# Finding the biaxial strain in the (0001) plane that gives GeC (R-3m) a wanted elastic constant C12

For GeC (R-3m), we look for the biaxial strain in the (0001) plane that brings the elastic constant C12 to 107.03 GPa, within 3.00 GPa. Each setting is calculated with PBEsol, using Quantum ESPRESSO. Only the following settings can be run: -2.4, -1.2, 0, +1.2 and +2.4 %.

At 0 % the result is 70.22 GPa. Too low. One run alone does not tell which way to move, so a second run follows at −2.4 %, giving 108.45 GPa. That is close enough to the target 107.03 GPa, and the search ends after two runs. If the runs are interpolated, the value 107.03 GPa is reached at roughly −2.31 %.